The question: which of 10 crystals of space group Pmm2 has a mean nearest-neighbour distance of 2.4333 Å, within 0.0200 Å? The mean nearest-neighbour distance is calculated with MACE-MPA-0 in MACE 0.3.16, one candidate at a time. The candidates and their known mean atomic mass:

<table>
<tr><th>candidate</th><th>mean atomic mass (u)</th></tr>
<tr><td>In4BiSb3</td><td>129.2</td></tr>
<tr><td>Co6NiRu</td><td>64.2</td></tr>
<tr><td>VGe2Sn</td><td>78.7</td></tr>
<tr><td>Co11Ru</td><td>62.4</td></tr>
<tr><td>Hf3TiS8</td><td>70.0</td></tr>
<tr><td>ZrHf2NbO8</td><td>55.8</td></tr>
<tr><td>GaIn3As3P</td><td>83.7</td></tr>
<tr><td>Mg2CdHgTe3S</td><td>97.1</td></tr>
<tr><td>Ag2PdSn</td><td>110.2</td></tr>
<tr><td>TiAlCoCu</td><td>49.3</td></tr>
</table>

Earlier results for crystals of space group Pmm2 show a trend. Those with a higher mean atomic mass mostly have a larger mean nearest-neighbour distance. We use this to guide the choice.

1. First candidate: GaIn3As3P, with a mean nearest-neighbour distance of 2.5873 Å.
2. We are above the target. We pick a crystal with a lower mean atomic mass. That is Hf3TiS8, with 70.0 u, and it gives 2.4393 Å.

This is the crystal we wanted. No further candidates are needed.